# Which strain along [111] under uniaxial stress gives MgO (rock salt) the mean nearest-neighbour distance we want?

The task is to find the strain along [111] under uniaxial stress at which MgO (rock salt) has a mean nearest-neighbour distance of 2.1049 Å, within 0.0006 Å, using rSCAN calculations in GPAW. Not every setting is open to calculation. Runs can be carried out at 0, +0.75, +1.5 and +2.25 % only.

The search opens at +1.5 %, with a result of 2.1092 Å.

It is well established that stretching a crystal usually moves its atoms apart. Given that the current value is too high, +0.75 % is the natural next choice, and it yields 2.1052 Å.

With that, the target of 2.1049 Å is met within the tolerance after two runs.